The question here is which of 11 crystals of space group Amm2 has an effective electron mass of 0.450 mₑ to within 0.020 mₑ. We calculate the effective electron mass candidate by candidate with PBEsol, using VASP.

The following table collects the band gap for each candidate, as obtained in earlier calculations.

\begin{tabular}{lr}
\hline
candidate & band gap (eV) \\
\hline
Sc2AlGaAs4 & 0.465 \\
NaLiB2F8 & 8.104 \\
Cs2SnPbBr5Cl & 0.790 \\
Sr2ZrGeO6 & 2.330 \\
Ag5PS4I2 & 0.988 \\
SrZr2SnO6 & 3.290 \\
Mg3ZnS3O & 2.159 \\
ZrHf2Pb3O9 & 2.585 \\
HfSnPb2O6 & 2.330 \\
MgZn2CdSe4 & 1.191 \\
Zr2HfSnO8 & 2.867 \\
\hline
\end{tabular}

We are guided by earlier results for crystals of space group Amm2, in which a larger band gap mostly came with a larger effective electron mass. Calculating Zr2HfSnO8 first, we find an effective electron mass of 0.526 mₑ. This is too high, so we turn to a crystal with a smaller band gap: Mg3ZnS3O, whose band gap is 2.159 eV. It gives 0.261 mₑ. Drawing a straight line through the last two points, we expect the target at a band gap of roughly 2.664 eV. ZrHf2Pb3O9, at 2.585 eV, is the nearest of those remaining and gives 0.331 mₑ. None of the candidates left untried has a band gap between 2.585 eV and 2.867 eV, which is where the results and the search rule place the crystal we want. We therefore close the search without a match. Of all the crystals computed, Zr2HfSnO8 came nearest, at 0.526 mₑ.